Among 11 crystals that contain germanium, I want the one whose density comes to 5.8 g/cm³ within 0.1 g/cm³. The density is calculated with r2SCAN in GPAW, candidate by candidate.

I already have the mean atomic mass for each of them:

| candidate | mean atomic mass (u) |
|---|---|
| SiGeO4 (P2_1) | 27.5 |
| Ge7C (P-43m) | 65.1 |
| Si3Ge4C (P3m1) | 48.3 |
| Mo2Si3Ge (Amm2) | 58.1 |
| Ir4SiGe3 (Pm) | 126.9 |
| Cs4Ge3S3 (Fmm2) | 84.6 |
| CdCu2GeTe4 (Ama2) | 102.8 |
| MgAg2GeSe4 (I-42m) | 78.6 |
| Ge9Pb (Imm2) | 86.1 |
| Si6GeSn (Amm2) | 45.0 |
| Nb2Mo2Si7Ge (P4mm) | 53.9 |

I go by a trend from earlier results for crystals that contain germanium: the ones with a higher mean atomic mass mostly also have a higher density.

Run 1 is CdCu2GeTe4, giving 6.0 g/cm³. Since the value is too high, I pick Ge9Pb, whose mean atomic mass is lower at 86.1 u. Result: 5.9 g/cm³. This is the crystal I was looking for, and the search ends after two runs.